Crystals of space group Pm with a desired density

Which of 12 crystals of space group Pm has a density of 9.385 g/cm³, within 0.200 g/cm³? We calculate the density one candidate at a time with PET-OMat-S in UPET 0.3.1.

The table gives the known mean atomic mass of every candidate.

<table>
<tr><th>candidate</th><th>mean atomic mass (u)</th></tr>
<tr><td>HfTiNbVO8</td><td>41.52</td></tr>
<tr><td>YAlIn2N4</td><td>50.19</td></tr>
<tr><td>Al2GaBN4</td><td>23.82</td></tr>
<tr><td>Sn4Pb2Se3S3</td><td>101.86</td></tr>
<tr><td>MgZn7O8</td><td>38.12</td></tr>
<tr><td>Ag3Au3Sn2</td><td>143.99</td></tr>
<tr><td>ZrSi2N4</td><td>29.06</td></tr>
<tr><td>ZrWO5</td><td>50.72</td></tr>
<tr><td>GaIn3Sb2AsP</td><td>95.45</td></tr>
<tr><td>In2NiAg3</td><td>101.99</td></tr>
<tr><td>Pd3PtSi2Ge2</td><td>89.47</td></tr>
<tr><td>Hf2SiPbO8</td><td>60.02</td></tr>
</table>

Earlier results show that crystals of space group Pm with a higher mean atomic mass mostly have a higher density. The selection follows this trend. First, Al2GaBN4 is calculated: 4.095 g/cm³. The result falls short of the target. Next is Sn4Pb2Se3S3, with a higher mean atomic mass of 101.86 u, which yields 6.197 g/cm³. Since the value lies below the target, we turn to Ag3Au3Sn2, whose mean atomic mass is higher at 143.99 u. It gives 12.175 g/cm³. This is too high, so a crystal with a lower mean atomic mass follows: In2NiAg3 (101.99 u), giving 9.396 g/cm³. This crystal is the one sought, and the search ends.